## Crystals of two elements screened for a target minimum direct gap

Target: minimum direct gap of 1.27 eV, within 0.20 eV, among 11 crystals of two elements. Method revPBE, program ABINIT 10.8.3, one candidate per run.

From earlier calculations, the mean nearest-neighbour distance is available for every candidate. These values are tabulated below.

\begin{tabular}{lrr}
\hline
candidate & structure & mean nearest-neighbour distance (Å) \\
\hline
GaP & wurtzite & 2.398 \\
GeO2 & Fd-3m & 1.734 \\
ZnTe & zinc blende & 2.704 \\
SnO2 & Fd-3m & 1.936 \\
TiO2 & Fd-3m & 1.824 \\
AlAs & zinc blende & 2.492 \\
InP & zinc blende & 2.597 \\
TiO2 & fluorite & 2.101 \\
SiO2 & Fd-3m & 1.617 \\
Li2O & antifluorite & 2.025 \\
SiC & zinc blende & 1.901 \\
\hline
\end{tabular}

Previous results show that, for crystals of two elements, the mean nearest-neighbour distances and minimum direct gaps mostly move in opposite directions: a larger mean nearest-neighbour distance goes with a smaller minimum direct gap. The choice was made accordingly. TiO2 (fluorite) is calculated first: 1.83 eV. To bring the value down, GaP is calculated (mean nearest-neighbour distance 2.398 Å, larger): 1.30 eV. With this result the search ends, since this crystal is the one being looked for.